Using PBE+D3(BJ) in VASP, we look for the strain along [010] under uniaxial stress at which the uniaxial stress of GaCuBr4 (C2/m) equals 0.24 GPa to within 0.05 GPa. Keep in mind that calculations are available only at -1, -0.5, +0.5 and +1 %, so the answer has to be one of these settings.

The calculation at -0.5 % comes out at -0.25 GPa. So far the result is too low. Recall that more stretching needs more tensile stress. Following that, we try +1 % next and obtain 0.46 GPa. The linear estimate through the last two runs is about +0.54 %. At +0.5 %, the nearest setting available, the result is 0.24 GPa. The target is met within the tolerance, and the search is complete.